### Setting the minimum direct gap of ZnS (P6_3mc) through the biaxial strain in the (0001) plane

The goal is a minimum direct gap of 2.540 eV for ZnS (P6_3mc), within 0.010 eV. We look for the biaxial strain in the (0001) plane that gives it. The runs use r2SCAN in VASP. There are runs at -1.6, -0.8, 0, +0.8 and +1.6 %. Those are the only settings we can use.

First try: 0 %. That gives 2.727 eV.

Too high. With only one point, the direction is unclear. A second run at −0.8 % gives 2.749 eV.

That step went the wrong way. So we go to the other side, to +1.6 %. It gives 2.538 eV.

That result falls inside the tolerance. The search ends here, with three runs in total.

An interpolation between the runs puts exactly 2.540 eV at roughly +1.583 %.

All the runs are collected in the table that follows. The order is the order in which they were made.

| strain (%) | minimum direct gap (eV) |
|---|---|
| 0 | 2.727 |
| −0.8 | 2.749 |
| 1.6 | 2.538 |